This search finds the biaxial strain in the (10-10) plane for which Sc (hcp) reaches a maximum zone-centre phonon frequency without LO shift of 214.17 cm⁻¹, with a tolerance of 0.80 cm⁻¹. Runs use MACE-MPA-0 in MACE. The answer must come from runs at 0, +0.75, +1.5 and +2.25 %, since these are the only settings that can be computed.

Run 1 is at 0 %: 224.02 cm⁻¹. The first run already used a setting at the end of the range, and its value came out too high. That leaves only the settings on one side of it, so the next run uses +1.5 %. It gives 213.66 cm⁻¹. With this result inside the tolerance, the search ends. It took two runs. Exactly 214.17 cm⁻¹ corresponds to roughly +1.426 %, by interpolation between the runs.